We looked for the pressure that brings the volume per atom of KLaTi2O6 (Amm2) to 11.72 Å³, with a tolerance of 0.03 Å³, using PBE in GPAW 26.7.0. The calculations could be done at 0, 2, 4 and 8 GPa only.

The first run, at 0 GPa, gives 12.30 Å³. Since pressure lowers the volume per atom and our value was too high, it made sense to try 2 GPa next. That run gave 12.11 Å³. The linear estimate from the last two runs is about 6.1 GPa. We used 8 GPa, the nearest available setting, which gives 11.72 Å³. This meets the target of 11.72 Å³ within the tolerance, which ends the search.